The aim of this search is a longitudinal speed of sound of 4.147 km/s within 0.200 km/s among 13 crystals of three elements. The longitudinal speed of sound of each candidate was calculated individually with BLYP in SIESTA 5.4.2.

For reference, the candidates and their volume per atom, known from earlier calculations, are:

```
candidate                  volume per atom (Å³)
Zn4S3O (P-43m)                             19.1
Zn4SO3 (P-43m)                             14.6
B3PN2 (Imm2)                                8.1
TaAgO3 (cubic perovskite)                  13.1
TiSiO4 (F-43m)                             21.5
Sc2PI3 (P4/mmm)                            32.0
NaTaO3 (cubic perovskite)                  12.8
CaZrP2 (R-3m)                              22.3
Sc2PBr3 (P4/mmm)                           26.7
Zn2SO (P-4m2)                              16.7
KTaO3 (cubic perovskite)                   13.4
HfWO4 (P4/mmm)                             10.9
CaZrSb2 (R-3m)                             30.0
```

In earlier results for crystals of three elements, the ones whose volume per atom is larger mostly have a longitudinal speed of sound that is lower. This trend, which I apply only within crystals of three elements, guided the choice.

The longitudinal speed of sound of CaZrP2, the first candidate, is 6.299 km/s. Because this is too high, I picked CaZrSb2 next, with a larger volume per atom (30.0 Å³). The calculation yields 4.124 km/s. That is within the tolerance of the target, and I stopped the search at this crystal.